Target: a volume per atom of 38.9 Å³, within 0.5 Å³. Candidates: 11 crystals that contain arsenic. Each is calculated with PBEsol in VASP, one at a time.

The candidates and their known mean atomic mass are listed here.

| candidate | structure | mean atomic mass (u) |
|---|---|---|
| GaAlAs2 | Pc | 62 |
| BAsI6 | Fm-3m | 106 |
| FeAs2 | Pnnm | 69 |
| Ga8Sb5As3 | R3m | 87 |
| ZrAs2 | Pnma | 80 |
| Ga8Sb3As5 | R3m | 81 |
| TiAs | P6_3/mmc | 61 |
| AlGaInBAs4 | P1 | 65 |
| Na3AsF6 | Fm-3m | 26 |
| Zn2AsP3 | P-3m1 | 50 |
| ScWAs3 | cubic perovskite | 91 |

Among crystals that contain arsenic, earlier results link a higher mean atomic mass to a larger volume per atom in most cases. We use this to choose.

We start with Zn2AsP3, which gives 16.0 Å³. Too low. Next is BAsI6, whose mean atomic mass is higher at 106 u. The result is 38.7 Å³. This meets the target of 38.9 Å³. The search ends here.